Finding the thickness of a film with (010) faces that gives GaCuSeS (Cc) a set mean nearest-neighbour distance

Using SevenNet with SevenNet-0, we change the thickness of a film with (010) faces for GaCuSeS (Cc) until its mean nearest-neighbour distance lies within 0.003 Å of 2.290 Å. No setting other than 3.8, 7.7, 11.5 and 15.4 Å can be run.

A first calculation at 3.8 Å yields 2.262 Å.
With the starting setting at one end of the range giving too low a value, all remaining candidates lie on one side. Running 7.7 Å gives 2.291 Å.
The target is met at 7.7 Å, with 2.291 Å, after two runs in total.